For SiSnC2 (P3m1) I looked for the biaxial strain in the (0001) plane that gives a density of 5.304 g/cm³, accepting a deviation of up to 0.007 g/cm³. The calculations were done with PBE in GPAW. For this check, calculations are possible at -1.5, -1, -0.5 and 0 % only, and I cannot add intermediate settings.

The first run, at -0.5 %, gives 5.345 g/cm³.

The value so far is too high. Since stretching a crystal usually lowers its density, I moved to 0 %, which gave 5.304 g/cm³.

This is close enough to the target of 5.304 g/cm³, and the search ends after two runs.